Among 9 crystals of space group C2, one with a minimum direct gap of 4.875 eV, within 0.100 eV, was sought. Each candidate was calculated in turn with PBEsol in VASP. The table below lists the formation energy of each candidate, taken from earlier calculations.

```
candidate    formation energy (eV/atom)
Al4N3F3                           -2.02
Zn2SnO3                           -1.27
Ga5As3N2                          -0.28
Sc4ZnCdSe8                        -1.13
K2Hg3Si2S8                        -0.69
AlCuAs2P2                         -0.10
CaAlInTe2S2                       -0.91
ZrSi4GeO12                        -2.73
Sc2ZnTe2Se2                       -0.92
```

Previous results for crystals of space group C2 indicated that the minimum direct gap mostly fell as the formation energy rose, those with a higher formation energy having a smaller minimum direct gap. The search followed this.

The search began with Al4N3F3, which gave 3.167 eV. This was too low, so a crystal with a lower formation energy came next: ZrSi4GeO12, whose formation energy was -2.73 eV/atom. It gave 4.828 eV. This one fell within the tolerance and was taken as the result of the search for 4.875 eV.